Finding the share of Ge replaced by Hf that gives Ge2Se3S (single layer) a chosen lattice parameter a

To find where the lattice parameter a of Ge2Se3S (single layer) equals 7.4090 Å within 0.0100 Å, we vary the share of Ge replaced by Hf and calculate each setting with PBE in CP2K. We compute this quantity only at 0, 25, 75 and 100 %.

We start at 25 % and obtain 7.2485 Å. This lies below the target, and one point cannot show how the value changes, so a second run follows at 100 %. It gives 7.4375 Å. With the target between the values at 25 % and 100 %, the next run goes to 75 %. It yields 7.4135 Å. This result lies within the tolerance, and the search ends.